**Tuning the lattice parameter a of Ga6As5P (Cm) through the share of Ga replaced by In**

We want the share of Ga replaced by In at which Ga6As5P (Cm) has a lattice parameter a of 7.157 Å, give or take 0.030 Å. To find it we run r2SCAN calculations with VASP. Now, runs can be done at 0, 16.7, 50, 83.3 and 100 %, but not at any other setting.

The first run is at 83.3 %, and it comes out at 7.347 Å.

We're too high, and we need a second point to see the trend, so we run at 50 %. The result is 7.165 Å. That is within the tolerance of the target, so the search stops here.